## Dependence of the lattice parameter b of AlGaIn2AsP3 (Pmm2) on the pressure and search for a target value

The pressure at which the lattice parameter b of AlGaIn2AsP3 (Pmm2) reaches 7.93 Å, within 0.01 Å, is determined from calculations with SevenNet-0+D3(BJ) in SevenNet. Only the settings 0, 1, 2 and 3 GPa could be sampled in the runs.

At 0 GPa, a value of 8.04 Å is obtained. Because pressure usually shortens the lattice parameters, and the current value is too high, the search was moved to 2 GPa. There, 7.97 Å was obtained. The straight line through the two latest values crosses the target at roughly 3.1 GPa. Accordingly, 3 GPa is chosen as the nearest available setting, and 7.93 Å is obtained. This result meets the target within the tolerance. The search was accordingly concluded, three runs having been made in all.